A target minimum direct gap among crystals that contain silver

Question: which of 13 crystals that contain silver has a minimum direct gap of 0.6 eV, within 0.1 eV? We calculate the minimum direct gap with PBEsol in FLEUR, one candidate at a time. Before these calculations, the structures had been relaxed with PBE.

Known beforehand, the mean atomic mass of the candidates:

| candidate | structure | mean atomic mass (u) |
|---|---|---|
| BaAg2Se2 | I4/mmm | 102 |
| NbAg3S4 | P-43m | 68 |
| AlAgSeS | I2_12_12_1 | 61 |
| AgBiO2 | Pmc2_1 | 87 |
| K2LuAgCl6 | Fm-3m | 57 |
| AgAsS2 | R-3m | 62 |
| TaAgS3 | R3c | 77 |
| Na5AgF6 | P2/m | 28 |
| Li7AgO4 | P-43m | 18 |
| BaZrAg2Te4 | Cmm2 | 119 |
| LiAgO | I4/mmm | 44 |
| In2Ag2IBr2Cl | P4mm | 96 |
| AgBiO2 | C2/c | 87 |

The choice is guided by earlier results for crystals that contain silver, in which a higher mean atomic mass mostly meant a smaller minimum direct gap. The first run, for Li7AgO4, gives 2.5 eV. Since that is too high, we pick a crystal with a higher mean atomic mass, namely AgBiO2 (Pmc2_1) at 87 u. It gives 0.9 eV. The last two results, on a straight line, point to a mean atomic mass of about 100 u. BaAg2Se2 is closest with 102 u and gives 0.6 eV. That settles it. This crystal is the one looked for.